# Searching films that contain nickel for a chosen maximum atomic spin moment

We searched 12 films that contain nickel for one with a maximum atomic spin moment of 0.858 μB, within 0.090 μB, computing the maximum atomic spin moment of each candidate in turn with vdW-DF-cx in SIESTA. We took structures that had already been relaxed with PBEsol.

From earlier calculations, the candidates have the following values of density of states near the Fermi level.

| candidate | crystal structure | film | DOS within 0.2 eV of the Fermi level (states/eV per atom) |
|---|---|---|---|
| Fe3Co2Ni5(110) | – | 9 Å, Co at the surface | 1.03 |
| Fe3Ni5Cu2(110) | – | 9 Å, Cu at the surface | 0.76 |
| NiPt(11-20) | WC type | 8.0 Å | 1.65 |
| Ni2Pt(001) | P2/m | 18.8 Å | 1.64 |
| NiPd3(001) | C2/c | 6.6 Å | 1.82 |
| Ni5Pd(001) | P2/m | 12.2 Å | 1.77 |
| CoNiRu(010) | Pmm2 | 5.3 Å | 1.63 |
| FeNi(100) | P4/nmm | 6.1 Å | 1.13 |
| NiCu(001) | C2/m | 17.0 Å | 1.23 |
| Fe5CoNi2(010) | Cmm2 | 9.6 Å | 1.09 |
| Fe3Ni5Ru2(110) | – | 9 Å, Ru at the surface | 1.49 |
| FeNiB(010) | Ima2 | 5.0 Å | 0.88 |

In earlier results for films that contain nickel, the maximum atomic spin moment was mostly smaller where the density of states near the Fermi level was higher. The search uses this as a guide. A first calculation for Ni5Pd(001) yields a maximum atomic spin moment of 0.737 μB. As this falls short of the target, we moved to NiPt(11-20), a crystal with a lower density of states near the Fermi level (1.65 states/eV per atom), which gives 0.838 μB. The target, 0.858 μB, is thus matched within the tolerance, and the search ends with this crystal after two runs.